## Ga3Au (Amm2): matching a target density by adjusting the biaxial strain in the (001) plane

The question here is at which biaxial strain in the (001) plane the density of Ga3Au (Amm2) reaches 9.175 g/cm³, within 0.020 g/cm³. We answer it with PBEsol calculations in the unnamed plane-wave code. Runs can be done at 0, +1.5, +3 and +4.5 %, but not at any setting in between or beyond.

The first run, at 0 %, gives 9.579 g/cm³. The current result is too high. Given that stretching a crystal usually lowers its density, the setting +3 % is the sensible next step, and it yields 9.337 g/cm³. A linear estimate from the last two runs points to about +5.0 %. We use +4.5 %, the nearest setting we can run, and obtain 9.183 g/cm³. That falls close enough to 9.175 g/cm³, and the search is done.